Which of the crystals of space group Fm-3m that contain iron has the Fermi velocity we want

Among 9 crystals of space group Fm-3m that contain iron, I searched for one with a Fermi velocity of 2.5 ×10⁵ m/s, within 0.1 ×10⁵ m/s. The calculations used PBE in VASP, one candidate per run.

For all candidates, the mean atomic mass is known beforehand:

| candidate | mean atomic mass (u) |
|---|---|
| AlFe3 | 49 |
| FeCu3 | 62 |
| TaFe3 | 87 |
| FeAg3 | 95 |
| FePd3 | 94 |
| Fe3Ge | 60 |
| Fe3Pb | 94 |
| Fe3Sn | 72 |
| GaFe3 | 59 |

Earlier results tell us something about crystals of space group Fm-3m that contain iron. When the mean atomic mass is higher, the Fermi velocity is mostly higher too. I relied on that.

I started with TaFe3, which gives 3.3 ×10⁵ m/s. Too high, so I picked FeCu3, whose mean atomic mass is lower at 62 u. Its result is 4.3 ×10⁵ m/s. FeCu3 took the result further from the target. That shows the mean atomic mass is only a rough guide. To bring the value down, AlFe3 is chosen for its lower mean atomic mass (49 u). Result: 2.5 ×10⁵ m/s. So this is the crystal that meets 2.5 ×10⁵ m/s.